**Selection of films with (10-11) faces that contain oxygen by minimum direct gap**

This search looked among 8 films with (10-11) faces that contain oxygen for one with a minimum direct gap of 1.07 eV, within 0.10 eV. Candidates were calculated one after another using PBE in VASP 6.6.1. The table below lists the mean nearest-neighbour distance of the candidates, taken from earlier calculations.

```json
[
  {"candidate": "Rb2O(10-11)", "crystal structure": "R-3m", "film": "18.2 Å", "mean nearest-neighbour distance (Å)": 2.744},
  {"candidate": "In2O3(10-11)", "crystal structure": "R-3c", "film": "4.6 Å", "mean nearest-neighbour distance (Å)": 2.093},
  {"candidate": "ZnSnO3(10-11)", "crystal structure": "R-3", "film": "8.9 Å", "mean nearest-neighbour distance (Å)": 2.010},
  {"candidate": "LiNbO3(10-11)", "crystal structure": "R-3", "film": "17.3 Å", "mean nearest-neighbour distance (Å)": 1.916},
  {"candidate": "Al2O3(10-11)", "crystal structure": "R-3c", "film": "6.0 Å", "mean nearest-neighbour distance (Å)": 1.819},
  {"candidate": "AlGaO3(10-11)", "crystal structure": "R-3", "film": "12.2 Å", "mean nearest-neighbour distance (Å)": 1.848},
  {"candidate": "NaSbO3(10-11)", "crystal structure": "R-3", "film": "9.0 Å", "mean nearest-neighbour distance (Å)": 2.046},
  {"candidate": "Ga2O3(10-11)", "crystal structure": "R-3c", "film": "8.4 Å", "mean nearest-neighbour distance (Å)": 1.867}
]
```

In earlier results for films with (10-11) faces that contain oxygen, those with a larger mean nearest-neighbour distance mostly had a smaller minimum direct gap, and this trend guided the search.

1. The search started from ZnSnO3(10-11), which gave 1.22 eV.
2. To bring the value down, a larger mean nearest-neighbour distance was needed. NaSbO3(10-11), with a mean nearest-neighbour distance of 2.046 Å, came next and gave 1.85 eV.
3. For NaSbO3(10-11), the value moved the wrong way despite the rule of thumb, which showed that the mean nearest-neighbour distance was not the only factor. The search was continued. Since the value was too high, In2O3(10-11) was calculated next, as its mean nearest-neighbour distance of 2.093 Å was larger. The result was 1.04 eV.

This crystal satisfied the target within the tolerance, and no further candidates were checked.